# Search among crystals that contain germanium for a given maximum zone-centre phonon frequency without LO shift

Which of 13 crystals that contain germanium has a maximum zone-centre phonon frequency without LO shift of 420.9 cm⁻¹, within 20.0 cm⁻¹? The maximum zone-centre phonon frequency without LO shift is calculated with r2SCAN in VASP, one candidate at a time. The mean atomic mass of each candidate is already known:

| candidate | structure | mean atomic mass (u) |
|---|---|---|
| VGe2B | P3m1 | 51.75 |
| Si3GeO8 | Cmmm | 23.74 |
| TiCo2Ge | Heusler | 59.59 |
| Si3Ge | Fmm2 | 39.22 |
| Si5Ge3 | Cmm2 | 44.79 |
| TiGeO4 | Cmmm | 30.75 |
| Li3Ge | Fm-3m | 23.36 |
| SiGe | Pmma | 50.36 |
| SiGe3 | P-6m2 | 61.49 |
| Sr6GeO8 | Fm-3m | 48.42 |
| Si4Ge3Sn | Pmm2 | 56.12 |
| TiGe | P6_3/mmc | 60.25 |
| GePb | zinc blende | 139.91 |

Among crystals that contain germanium, a higher mean atomic mass has mostly gone with a lower maximum zone-centre phonon frequency without LO shift in earlier results, and the search uses this as a guide.

For the first candidate, Si3Ge, the maximum zone-centre phonon frequency without LO shift comes out as 509.0 cm⁻¹. The result is too high. A crystal with a higher mean atomic mass follows, VGe2B at 51.75 u, and gives 515.3 cm⁻¹. For VGe2B, the result moved the wrong way. The mean atomic mass is therefore not the only guide. To lower the result, a crystal with a higher mean atomic mass is taken: SiGe3 (61.49 u). Its result is 407.2 cm⁻¹. At 407.2 cm⁻¹, SiGe3 reaches the target of 420.9 cm⁻¹, after three runs.